Finding the biaxial strain in the (0001) plane at which AlN (wurtzite) reaches the wanted effective hole mass

Using r2SCAN in Quantum ESPRESSO 7.5, I looked for the biaxial strain in the (0001) plane that brings the effective hole mass of AlN (wurtzite) to 0.868 mₑ, to within 0.010 mₑ. The relaxation of the structures was done separately, with PBEsol, before these calculations. I should say that runs are possible at -2.25, -1.5, -0.75 and 0 % and at nothing in between.

The first setting tried was 0 %, and it gave 0.660 mₑ. The first run was at one end of the available settings, and its result came out too low. That leaves only the settings on one side, so the next run used −0.75 %, which gives 0.670 mₑ. That step went the right way but not far enough, so the next run was at −1.5 %, further on. It gave 0.779 mₑ. A straight line through the last two runs reaches the target at about −2.11 %. The nearest setting available is −2.25 %, which gave 0.869 mₑ. That meets the target within the tolerance, so there was no need to go further. In all, the search used four runs.